The question is which of 14 crystals that contain gallium has an effective electron mass of 0.289 mₑ, within 0.010 mₑ. To answer it, the effective electron mass is calculated with TASK in GPAW, one candidate after the other. All geometries had been relaxed with PBEsol prior to the calculations reported here. The table lists the minimum direct gap of each candidate, taken from earlier calculations.

\begin{tabular}{lrr}
\hline
candidate & structure & minimum direct gap (eV) \\
\hline
Ga2O3 & C2/m & 4.0 \\
GaIn2P3 & I-4m2 & 2.0 \\
ScGaN2 & R-3m & 3.8 \\
AlGaInP3 & P3m1 & 2.2 \\
ScAlGaInO6 & Cm & 4.8 \\
Ga2AgAuS4 & P222\_1 & 1.5 \\
AlGa2N3 & Cc & 3.8 \\
GaAs & zinc blende & 1.6 \\
GaSb & zinc blende & 0.9 \\
GaP & zinc blende & 3.3 \\
Al5GaN6 & P3m1 & 4.9 \\
AlGa3O6 & Cm & 4.5 \\
GaN & wurtzite & 3.1 \\
Ga3SbP2 & I-4m2 & 1.3 \\
\hline
\end{tabular}

Among crystals that contain gallium, a larger minimum direct gap mostly goes with a larger effective electron mass, according to earlier results. The search uses this to choose the next candidate. For GaAs, the first candidate, the calculated effective electron mass is 0.077 mₑ. Too low. A larger minimum direct gap should help, so Ga2O3 (4.0 eV) comes next and yields 0.287 mₑ. This crystal meets the target within the tolerance, which ends the search after two runs.